### Searching films that contain nitrogen for a target electron affinity

We screen 12 films that contain nitrogen for an electron affinity of 1.81 eV, with a tolerance of 0.10 eV. Each calculation uses optB86b-vdW in VASP 6.6.1 and treats a single candidate. The geometries come from an earlier relaxation with PBEsol. Previous calculations provide the band gap for all candidates. The table below collects them.

| candidate | crystal structure | film | band gap (eV) |
|---|---|---|---|
| Ga3InN4(010) | Cm | 8.2 Å | 1.121 |
| NaN3(100) | C2/m | 14.8 Å | 4.050 |
| AlGa2N3(11-20) | P3m1 | 9.5 Å | 1.862 |
| Ga2AsN(11-20) | P3m1 | 7.1 Å | 0.588 |
| Al6AsP4N(100) | – | 8 Å, N at the surface | 1.333 |
| Ge2SiN4(010) | P2_1/m | 7.6 Å | 0.928 |
| GaAgBrN(11-20) | R3m | 10.0 Å | 0.705 |
| GaInAsN(11-20) | P3m1 | 3.7 Å | 1.712 |
| GaN(110) | zinc blende | 15.9 Å | 1.568 |
| ScInN2(001) | I4_1/amd | 9.1 Å | 0.207 |
| BaCSNCl(010) | P2_1/m | 11.4 Å | 3.858 |
| Zn7Al7P5S7N2(11-20) | – | 13 Å, N at the surface | 1.732 |

The choice of candidates follows a trend in earlier results for films that contain nitrogen. There, a larger band gap mostly comes with a smaller electron affinity.

Zn7Al7P5S7N2(11-20) is calculated first. The result is 3.79 eV.

Since the value is above the target, we try NaN3(100), with a larger band gap of 4.050 eV. This gives 1.60 eV.

A linear estimate from the last two results suggests a band gap near 3.828 eV. The closest remaining candidate is BaCSNCl(010), with 3.858 eV. Its result is 1.84 eV.

This lies within the tolerance, so this crystal is the one looked for.